**Searching crystals of three elements for a target maximum zone-centre phonon frequency without LO shift**

In this example we search 10 crystals of three elements for a maximum zone-centre phonon frequency without LO shift of 768.80 cm⁻¹, allowing 20.00 cm⁻¹, and we calculate the maximum zone-centre phonon frequency without LO shift of one candidate at a time with PBE in VASP.

Earlier calculations provide the volume per atom for each of the candidates, and we collect these values in the table that follows.

| candidate | structure | volume per atom (Å³) |
|---|---|---|
| HfSn3O8 | R-3 | 11.559 |
| Si3Ge4Pb | Amm2 | 24.388 |
| MgZn2Se3 | P3m1 | 24.731 |
| CaMgC4 | Cm | 14.316 |
| Rb2SnCl6 | Fm-3m | 31.453 |
| GaAlN2 | Pm | 11.193 |
| Ta2SiGe | Pmmm | 16.442 |
| NaNiO2 | C2/m | 10.246 |
| Hf3TiO8 | C2/m | 12.179 |
| KNaO | half-Heusler | 19.009 |

Within crystals of three elements, earlier results show that a lower maximum zone-centre phonon frequency without LO shift is mostly found together with a larger volume per atom, and we let this guide the choice.

1. Beginning with Rb2SnCl6, we find a maximum zone-centre phonon frequency without LO shift of 285.98 cm⁻¹.
2. As the last result is too low, we pick Si3Ge4Pb, whose volume per atom of 24.388 Å³ is smaller, and find 371.57 cm⁻¹.
3. Since the value is too low, the search turns to a smaller volume per atom, choosing KNaO (19.009 Å³). It gives 236.19 cm⁻¹.
4. Contrary to the rule of thumb, KNaO took us further from the target, which shows that the volume per atom does not decide everything. The search goes on. To raise the result, a candidate with a smaller volume per atom is selected: GaAlN2 (11.193 Å³), giving 781.41 cm⁻¹.

This crystal thus meets the target of 768.80 cm⁻¹ within the tolerance, and the search is complete after four runs.